We want the lattice parameter a of Si2PbC3 (P3m1) to equal 3.278 Å, within 0.002 Å. The setting we vary is the pressure. Each run is a PBEsol calculation in VASP 6.6.1. Keep in mind that only a few settings are available. They are 0, 1.5, 3 and 6 GPa.

Our starting point is 0 GPa. There the calculation gives 3.282 Å. The current value is too high. Here the physics helps, since pressure usually shortens the lattice parameters. The next setting is therefore 3 GPa. It gives 3.262 Å. Runs at 0 GPa and 3 GPa enclose the target. The next setting, 1.5 GPa, sits between them. It yields 3.272 Å. The settings 0 GPa and 1.5 GPa are neighbours. The target of 3.278 Å lies between their results. Neither result is within the tolerance, though. The closer one is 0 GPa, with 3.282 Å. A straight line between the two results reaches the target at about 0.6 GPa.